The task is to find the biaxial strain in the (001) plane at which the in-plane stress of AlCo (CsCl type) reaches -3.6 GPa, within 0.6 GPa. PBEsol calculations in CP2K provide the answer. The available runs cover -2, -1, +1 and +2 % and no settings in between.

The search begins at +2 %, which gives 6.4 GPa.

The current result is too high, and more stretching needs more tensile stress. The search therefore tries +1 % next and obtains 3.3 GPa.

The straight line through the two latest runs hits the target at about -1.2 %. We take -1 %, the nearest setting, and obtain -3.2 GPa.

That meets the target of -3.6 GPa within the tolerance, and the search stops.